Candidates: 8 crystals that contain barium. Wanted: a Drude plasma energy of 4.68 eV, tolerance 0.10 eV. The Drude plasma energy is computed candidate by candidate with PBEsol in Quantum ESPRESSO 7.5.

The volume per atom of each candidate is known from earlier calculations. The table below lists them.

| candidate | structure | volume per atom (Å³) |
|---|---|---|
| BaNi2P2 | I4/mmm | 17.714 |
| BaNiCu2 | R3m | 19.883 |
| Ba2N | R-3m | 33.581 |
| BaAl4 | I4/mmm | 22.953 |
| BaSi2 | R-3m | 26.533 |
| BaZn2Ni | R3m | 21.704 |
| BaSi | Cmcm | 30.156 |
| BaRh2P2 | I4/mmm | 19.226 |

Among crystals that contain barium, a larger volume per atom mostly goes with a lower Drude plasma energy. This is known from earlier results. The search uses it to pick candidates.

1. Candidate 1 is BaNi2P2. The calculated Drude plasma energy is 5.08 eV.
2. That is too high. Next comes a crystal with a larger volume per atom: BaNiCu2, at 19.883 Å³. It gives 4.60 eV.

This crystal fits. The search is complete after two runs.